The target is a density of 4.834 g/cm³ for GeSn (zinc blende), within 0.080 g/cm³. The setting to vary is the share of Sn replaced by Si. Each run uses PET-MAD-S 1.6 in UPET. The choice of setting is limited to 0, 25, 50, 75 and 100 %.

First run: 75 %. Result: 4.438 g/cm³. The result is too low. To find which way to go, the next run is at 25 %. It gives 5.216 g/cm³. Draw a straight line through the last two results. It meets the target near 50 %. So the next run is at 50 %, which gives 4.876 g/cm³. This meets the target 4.834 g/cm³. No further runs are needed.